Here we search 11 films with (10-11) faces for one whose net spin moment per atom comes to 0.33 μB within 0.04 μB. Calculations with PBEsol in the unnamed plane-wave code are run for one candidate at a time. The following table gives, for each candidate, the mean nearest-neighbour distance found in earlier calculations.

```
candidate          crystal structure                     film  mean nearest-neighbour distance (Å)
Ni4Pd(10-11)                    R-3m                    4.4 Å                                 2.36
VCo6Ge6(10-11)                P6/mmm                   11.2 Å                                 2.37
CoAs2O6(10-11)                 P-31m                    6.1 Å                                 1.81
Fe4GeSn3(10-11)                    –   8 Å, Ge at the surface                                 2.49
Fe2O3(10-11)                    R-3c                    7.8 Å                                 1.82
Co2Ni2Cu(10-11)                 R-3m                    8.5 Å                                 2.38
Ti9N2O7(10-11)                     –    7 Å, N at the surface                                 1.94
Mn2Al3B10(10-11)                   –  10 Å, Mn at the surface                                 1.89
Zr13Ti2O10(10-11)                  –  12 Å, Ti at the surface                                 2.16
Fe4Sn3Pb(10-11)                    –   8 Å, Pb at the surface                                 2.55
Gd2SeO2(10-11)                 P-3m1                    6.0 Å                                 2.26
```

Earlier results for films with (10-11) faces show that those with a larger mean nearest-neighbour distance mostly have a larger net spin moment per atom. We used this to guide our choice of candidates.

Our first choice is Fe4GeSn3(10-11), with a calculated net spin moment per atom of 1.03 μB. That lies above the target, so we move to Gd2SeO2(10-11), which has a smaller mean nearest-neighbour distance of 2.26 Å. The calculation gives 2.80 μB. The result for Gd2SeO2(10-11) does not fit the rule of thumb, since it lies further from the target than before. More than the mean nearest-neighbour distance must play a part, so we keep searching. Since we are above the target, we look for a smaller mean nearest-neighbour distance. For CoAs2O6(10-11) it is 1.81 Å, and the result is 0.33 μB. This crystal fulfils the target of 0.33 μB. It is the one we were looking for, found after three runs.